Which value of the biaxial strain in the (0001) plane brings In2CS (R3m) to the wanted density

To see where the density of In2CS (R3m) comes to 5.68 g/cm³ within 0.02 g/cm³, I varied the biaxial strain in the (0001) plane and calculated each case with LDA in CP2K 2026.2. The settings available to me are -2, -1, 0, +1 and +2 %, and nothing in between.

At +2 %, the first result was 5.49 g/cm³. The value so far was too low. Since stretching a crystal usually lowers its density, I knew which side to go to, and the next run at +1 % gave 5.56 g/cm³.

From a linear estimate based on the last two results, the target should lie near -0.7 %. I ran the closest available setting, -1 %, and got 5.73 g/cm³. The last two runs, joined by a straight line, point to about -0.4 %. I went with 0 %, the closest I could do, which gave 5.65 g/cm³. I could not find a setting within the tolerance. The target, 5.68 g/cm³, lies between what I got for -1 % and for 0 %, which are next to each other in the list. 0 % is closer, with 5.65 g/cm³, and linear interpolation suggests the target would be reached near -0.4 %.